The task is to find the pressure at which MoB2 (P6/mmm) has a mean nearest-neighbour distance of 1.9503 Å, to within 0.0020 Å. Calculations with PBEsol, performed in VASP, provide the answer. Runs are available at 0, 5, 10, 15 and 20 GPa and at no other settings.

The first run, at 15 GPa, gives 1.9341 Å. The value obtained so far is too low. Since pressure usually brings the atoms closer together, the next run uses 10 GPa, which gives 1.9426 Å. A straight line through the last two runs reaches the target at about 5.5 GPa. The nearest available setting is 5 GPa, which gives 1.9513 Å. With this value the target of 1.9503 Å is met within the tolerance, and the search is finished.